A crystal with a prescribed band gap from among crystals of space group I-4

Which of 13 crystals of space group I-4 reaches a band gap of 0.891 eV, within 0.100 eV? To answer this, I computed the band gap of one candidate at a time with PBEsol in GPAW.

From earlier calculations, I compiled the volume per atom of all candidates, as listed below.

| candidate | volume per atom (Å³) |
|---|---|
| BaMgZrHfO6 | 13.1 |
| Li2AlGaTe4 | 29.5 |
| GaCdBiS4 | 25.3 |
| MgCuAgSiSe4 | 23.1 |
| ZnCu2SiSe4 | 20.8 |
| Mg2SiSnAs4 | 25.4 |
| ZnCu2SiS4 | 17.7 |
| Si4PbC5 | 11.6 |
| MgAg2SnSe4 | 26.7 |
| BeCdSi2P4 | 18.7 |
| Zr2HfSnO8 | 11.1 |
| ZnBeGeSnP4 | 19.8 |
| ZnCu2SiTe4 | 25.9 |

Among crystals of space group I-4, a larger volume per atom has in earlier calculations mostly gone together with a smaller band gap, and I relied on this to choose the next candidate.

1. I started the search with BeCdSi2P4, whose band gap came out as 1.230 eV.
2. The result lies above the target, which calls for a larger volume per atom. I took ZnBeGeSnP4, at 19.8 Å³, and its calculation gave 0.858 eV.

This crystal is therefore the one I was looking for.